This report tracks a search for the strain along [1-100] under uniaxial stress that brings the density of CoPdO2 (R-3m) to 7.88 g/cm³ within 0.01 g/cm³, using PBE in CP2K. At present, runs can be done only at -4.5, -3, -1.5 and 0 %.

At -3 %, the first run gives 7.82 g/cm³. The value so far is too low. Since stretching a crystal usually lowers its density, the next run used -4.5 %, which gave 7.88 g/cm³. This is within tolerance of the target, so the search ends.